There are 11 crystals that contain zirconium to choose from. We want one with a transverse speed of sound of 2.319 km/s, give or take 0.090 km/s. We calculate one candidate at a time with SevenNet-0 in SevenNet. For each candidate, the mean atomic mass is known in advance. The values are listed here.

```
candidate          mean atomic mass (u)
ZrHf2Si3O12 (P1)                     40
ZrTa2NiSi4 (Pm)                      78
ZrHfVO6 (P3m1)                       46
ZrHfNbN3 (P3m1)                      67
CaZr4O8 (R-3m)                       41
Zr2MoN3 (P-3m1)                      53
ZrTiC2 (P4/mmm)                      41
Zr2NbMn8Al (P3m1)                    62
ZrP (rock salt)                      61
ZrSi5C6 (P3m1)                       25
MgZr2O5 (Cmcm)                       36
```

Earlier results for crystals that contain zirconium show a trend. Those with a higher mean atomic mass mostly have a lower transverse speed of sound. I used this to choose the next candidate.

For ZrSi5C6, the first candidate, we get 4.420 km/s. That value is too high. We move to a higher mean atomic mass and take ZrP, whose mean atomic mass is 61 u. The result is 3.279 km/s. The value is too high, so the next crystal needs a higher mean atomic mass. We try ZrTa2NiSi4 (78 u) and get 2.374 km/s. It meets the target within the tolerance. The search needed three runs to find this crystal.